I looked for the pressure that brings the volume per atom of TiB2 (P6/mmm) to 8.03 Å³, within 0.06 Å³, using PBE in the unnamed plane-wave code and trying one setting after another. Runs are possible only at -2, -1, 0, 1.8, 4.2, 9, 18, 30 and 45 GPa, so that is the set of settings to choose from.

The first setting was 1.8 GPa, with a result of 8.50 Å³. Since the value was too high and pressure lowers the volume per atom, the sensible next step was 4.2 GPa. It gave 8.42 Å³.

A linear estimate from the last two runs gives roughly 15.9 GPa, and since 18 GPa is the nearest available setting, I ran that and obtained 8.03 Å³. Since this lies within the tolerance, the search was complete after three runs.